We want to know at which biaxial strain in the (0001) plane the mean nearest-neighbour distance of MnO (R-3m) comes to 2.1615 Å, give or take 0.0010 Å. The calculations were done with PBEsol in VASP 6.6.1. Keep in mind that we can run it at -3.6, -2.4, -1.2 and 0 %, and at no other setting.

The first run, at 0 %, gave 2.1845 Å. Up to now the value is too high. It is known that stretching a crystal usually moves its atoms apart. Following that, the search moves on to -2.4 %, where the result is 2.1683 Å. A straight line through the last two runs reaches the target at about -3.4 %. The nearest setting available is -3.6 %, which gave 2.1611 Å. This result is close enough to 2.1615 Å, so no further runs are needed. The search took three runs in total.